We want the strain along [100] under uniaxial stress that brings the density of Fe5Ni2Pt3 (P4/mmm) to 13.13 g/cm³, with a tolerance of 0.01 g/cm³. To find it, we run calculations with PBEsol in VASP at several settings. The available settings are limited to -0.75, 0, +0.75 and +1.5 %.

As a starting point we take -0.75 %, which gives 13.18 g/cm³. The current value is too high, and stretching a crystal usually lowers its density. Both together point to 0 % as the next setting. Running it gives 13.13 g/cm³. This meets the target of 13.13 g/cm³ within the tolerance, which took two runs in all.